The goal is to find, among 13 crystals of three elements, one with a transverse speed of sound of 2.1 km/s ± 0.1 km/s. Each candidate is calculated with optB88-vdW in SIESTA 5.4.2. The mean atomic mass of each candidate is already known:

| candidate | structure | mean atomic mass (u) |
|---|---|---|
| Mg3ZnO4 | R-3m | 25 |
| ZrHfN2 | P4/mmm | 74 |
| SrCuO2 | P4/mmm | 46 |
| Mg4Se3S | Pm-3m | 46 |
| Ge2SeS | R-3m | 64 |
| KTaO3 | cubic perovskite | 54 |
| Rb2Sn2O5 | P4/mmm | 54 |
| ZrTiN2 | P4/mmm | 42 |
| Ca3SnO | Pm-3m | 51 |
| CdPbP2 | I-42d | 95 |
| Sr2NF | R-3m | 52 |
| Sc4GeTe7 | P-3m1 | 95 |
| HfSO | P2_13 | 76 |

In earlier results for crystals of three elements, the transverse speed of sound is mostly lower where the mean atomic mass is higher. The search relies on this within these crystals.

1. The first candidate is KTaO3, with a transverse speed of sound of 4.3 km/s.
2. The result is above the target. We move to a higher mean atomic mass and try CdPbP2 (95 u), which gives 2.0 km/s.

This is the crystal the search was looking for.